Screening crystals of four elements for a chosen value of the longitudinal speed of sound

Among 14 crystals of four elements, we look for one with a longitudinal speed of sound of 7.113 km/s, within 0.100 km/s. Each candidate is calculated in turn, using PET-OMAD-S in UPET 0.3.1. The following table collects the volume per atom of the candidates, as found in earlier calculations.

| candidate | volume per atom (Å³) |
|---|---|
| TaSi3Ge2C2 (Cm) | 14.170 |
| HfMoCN (P-3m1) | 11.123 |
| HfTa2NbC4 (Pmm2) | 11.239 |
| AlIn2Bi2P (I-4m2) | 31.346 |
| Al3In2As2P3 (R3m) | 23.346 |
| Ga3In2AuAs6 (P3m1) | 24.709 |
| TaNbCN (P4/mmm) | 10.715 |
| Mg4Te2SeS (R3m) | 28.563 |
| Ca2Mg4Te3S3 (C2/m) | 23.460 |
| Mg2Cd2SeS3 (Cmmm) | 19.366 |
| Hf3VC2N2 (R3m) | 11.034 |
| TiTaSi2Ge2 (C2) | 14.850 |
| MgZnGe2O6 (R3) | 9.858 |
| SrCuAgGe2 (I-4m2) | 19.478 |

Among crystals of four elements, a larger volume per atom has mostly gone together with a lower longitudinal speed of sound in earlier results, and we use this to choose.

1. We start with Ca2Mg4Te3S3, whose longitudinal speed of sound comes out as 4.449 km/s.
2. To bring the value up, we pick MgZnGe2O6, whose volume per atom of 9.858 Å³ is smaller. This yields 7.079 km/s.

This is the crystal we were looking for, and the search ends here.